# Dependence of the ionisation energy of ZrSO (P4/nmm) on thickness of a film with (100) faces

The question addressed is at which thickness of a film with (100) faces the ionisation energy of ZrSO (P4/nmm) comes to 7.47 eV, within 0.03 eV. It is answered with PBEsol0 calculations in the unnamed code. Before these calculations, the structures were relaxed with PBE. The available settings are limited to 3.6, 9, 14.4 and 19.9 Å.

The search is started at 9 Å, where 6.99 eV is obtained.
A second run at 19.9 Å is needed, because the first value is too low and one run gives no direction. It yields 6.91 eV.
The direction of the last step was incorrect. A run on the opposite side, at 3.6 Å, gives 7.48 eV.
This lies within the tolerance of the target, and the search is stopped here.